### Identifying a crystal with a set electron affinity among films with (110) faces

Among 9 films with (110) faces, we search for one with an electron affinity of 4.60 eV within 0.05 eV. Candidates are computed one by one using LDA in GPAW. Before the present calculations, each structure was relaxed with PBEsol. The table below lists the band gap of each candidate, known from earlier calculations.

```
candidate	crystal structure	film	band gap (eV)
AgGaS2(110)	I-42d	10.0 Å	1.6
Li3Cu2I5(110)	–	10 Å, Cu at the surface	1.5
CdO(110)	zinc blende	10.7 Å	0.4
HgS(110)	–	12 Å, S at the surface	0.4
ZnSe(110)	–	8 Å, Se at the surface	1.9
ZnS(110)	zinc blende	11.4 Å	2.3
ZrSiO4(110)	–	9 Å, O at the surface	4.2
CuInS2(110)	I-42d	5.8 Å	0.9
GaN(110)	zinc blende	4.8 Å	1.3
```

For films with (110) faces, earlier results show that a larger band gap mostly goes with a smaller electron affinity. This trend guides the choice of the next candidate.

Starting with ZrSiO4(110) yields 3.91 eV. A smaller band gap is needed, and ZnS(110) (2.3 eV) is calculated next, returning 3.99 eV. Next is GaN(110), whose band gap of 1.3 eV is smaller. Its result is 4.60 eV. Matching the target of 4.60 eV, this crystal is the one sought, found after three runs.